Calculations with LDA in VASP were used to find the biaxial strain in the (001) plane at which BaGd (CsCl type) attains an energy above the undeformed crystal of 0.66 meV/atom, within 0.10 meV/atom. The settings available for the runs are limited to -2, -1, +1 and +2 %.

The calculation at +1 %, the first of the series, gave 0.19 meV/atom. As the value was too low and the direction of change was not yet known, a second run was made at +2 %. It gave 0.65 meV/atom. The target of 0.66 meV/atom was thus met within the tolerance, and no further runs were made.